Search over biaxial strain in the (0001) plane for a specified maximum atomic spin moment of NbV2MoS6 (R3)

We require the biaxial strain in the (0001) plane that brings the maximum atomic spin moment of NbV2MoS6 (R3) to 0.79 μB (tolerance 0.01 μB). Runs were made with VASP 6.6.1 at the PBE level. The crystal structures were relaxed beforehand with PBEsol. Calculations can only be run at the following settings: 0, +0.5, +1 and +1.5 %.

At 0 % the result is 0.71 μB. Starting from an extreme setting produced a value that is too low, so every remaining candidate lies on the opposite side. Running +0.5 % next yields 0.80 μB.

The result is within tolerance of the target of 0.79 μB, and the search closes here. By interpolation between the runs, the value would be exactly 0.79 μB at roughly +0.444 %.